Using HSE06 in VASP, we went through 13 crystals that contain silver one candidate at a time, looking for one with a minimum direct gap of 1.1 eV, within 0.1 eV. The geometries used throughout were relaxed beforehand with r2SCAN, a different method from the one used for the properties.

For guidance we list the known mean atomic mass of each candidate:

```
candidate            structure  mean atomic mass (u)
Cs2InAgBr6               Fm-3m                  96.8
Ag3SeNO3                   R3c                  58.1
AgNbO3        cubic perovskite                  49.8
AlAgO2                P6_3/mmc                  41.7
Cu5Ag3O4                    C2                  58.8
AlGaAg2O4                P-3m1                  47.1
AlAgSe2               P6_3/mmc                  73.2
AgGaS2                    P3m1                  60.4
ZnAg2SnS4                 Ama2                  66.0
Ag2O3                     Fdd2                  52.7
Ca2AlAgTe4               I-42m                  90.7
ZnAg2GeSe2S2              Fmm2                  72.0
YAgO2                 P6_3/mmc                  57.2
```

We are guided by earlier results for crystals that contain silver, in which a higher mean atomic mass mostly came with a smaller minimum direct gap.

We begin with AgGaS2, whose minimum direct gap comes out at 2.1 eV. Since the value is too high, the next candidate should have a higher mean atomic mass. We chose ZnAg2GeSe2S2, with 72.0 u, and found 1.1 eV. That result lies within the tolerance, which makes this crystal the one sought. The search took two runs in total.